## Pressure and the maximum zone-centre phonon frequency without LO shift of Ta2HgMo (Heusler)

The question addressed here is at which pressure the maximum zone-centre phonon frequency without LO shift of Ta2HgMo (Heusler) comes to 207 cm⁻¹ within 1 cm⁻¹. Calculations with PBEsol in the unnamed code provide the answer. Runs can be carried out at 0, 4, 8 and 12 GPa, and at no other setting.

The first run, at 0 GPa, gives 188 cm⁻¹. The value from the first run, made at the end of the available range, is too low. The search accordingly moves to the settings that remain on one side, beginning with 4 GPa, which gives 195 cm⁻¹. Following a straight line through the two latest results leads to about 10.9 GPa. The nearest setting, 12 GPa, produces 207 cm⁻¹. This value lies within the tolerance of the target, so the search stops here.